Among 12 films with (010) faces, the one with an electron affinity of 3.648 eV, within 0.200 eV, was sought. The electron affinity was calculated for one candidate at a time with PBE in CP2K 2026.2. The geometries were taken from an earlier relaxation with r2SCAN.

Earlier calculations have provided the band gap for each candidate. These values are given below.

```
candidate       crystal structure    film  band gap (eV)
KCSN(010)                    Pbcm  13.1 Å            4.2
PbSO3(010)                 P2_1/m   8.0 Å            2.6
LuScAlN3(010)                Imm2   9.0 Å            0.6
NbVO5(010)                     Cm   9.2 Å            1.7
OsP2(010)                    Pnnm   5.9 Å            0.2
ZrGeO4(010)                  Cmmm  10.0 Å            0.6
Al4GaAs5(010)                  Cm   8.0 Å            1.2
NaHO(010)                  P2_1/m   5.1 Å            2.4
ZnCdTe2(010)                   Cm   8.8 Å            1.6
ZrO2(010)                  P2_1/c   5.2 Å            2.2
TiGeO4(010)                  Cmmm   9.8 Å            0.8
Zr2HfTiO8(010)               Cmmm  10.3 Å            1.6
```

In the search, use was made of the tendency, seen in earlier results for films with (010) faces, of a larger band gap to go mostly with a smaller electron affinity. First, Al4GaAs5(010) was calculated, yielding an electron affinity of 4.149 eV. A crystal with a larger band gap was needed after this high value, and ZnCdTe2(010), at 1.6 eV, was calculated, giving 3.604 eV. This crystal is thus the one that was looked for, and no further candidates were calculated.